The task: among 15 crystals of three elements, find a crystal with a density of 5.884 g/cm³, within 0.200 g/cm³. VASP 6.6.1 with PBE calculates one candidate after another. For every candidate, we already know the mean atomic mass, listed here:

```
candidate  structure  mean atomic mass (u)
Be2SeO4        F-43m                  23.0
CaClF         P4/nmm                  31.5
Tb2GeO         I-4m2                 101.6
Zn3SeS2        I-4m2                  56.5
Cs2W3Sn       P6/mmm                 156.0
Sr3ZnGa2      P6/mmm                  77.9
Y2HfF         P4/mmm                  93.8
CsMoPb4       P6/mmm                 176.3
Be2CdS2        P-6m2                  38.9
PbBiCl5           P1                  84.8
AlB2Sb3       P4/mmm                  69.0
Zr3TiC4         Pmmm                  46.2
Sr4Ta2O         P4mm                 104.1
Ca3Zr2N        P-4m2                  52.8
MgSi4O8        P-6m2                  20.4
```

Earlier results for crystals of three elements show that those with a higher mean atomic mass mostly have a higher density, and this guides the choice of the next candidate.

1. The first candidate, Be2CdS2, gives 3.628 g/cm³.
2. This is too low, so the next candidate has a higher mean atomic mass: Y2HfF, with 93.8 u. It gives 5.875 g/cm³.

This value meets the target of 5.884 g/cm³, so the search has found its crystal.